Screening crystals that contain sodium for a target density

Using PBE in VASP 6.6.1, I calculate the density of 8 crystals that contain sodium one at a time until one reaches 4.03 g/cm³ within 0.08 g/cm³. For every candidate, the mean atomic mass is known in advance and given below.

```
candidate   structure  mean atomic mass (u)
NaLaAl2Ge2       Pmm2                  60.2
NaLiSO           P3m1                  19.5
NaLaBi         I4/mmm                 123.6
NaEuCd2        P4/mmm                  99.9
Na2PdO6           R-3                  27.6
Na2TiWO6           R3                  37.4
Na2AgAs          Cmcm                  57.2
NaTi2BiO6          R3                  42.4
```

The choice follows what earlier results show for crystals that contain sodium, namely that the density tends to rise with the mean atomic mass.

The first candidate is NaLaAl2Ge2, with a density of 4.18 g/cm³.

Above the target. A crystal with a lower mean atomic mass comes next, Na2AgAs with 57.2 u, giving 4.05 g/cm³.

The result lies within the tolerance, so this crystal is the one sought.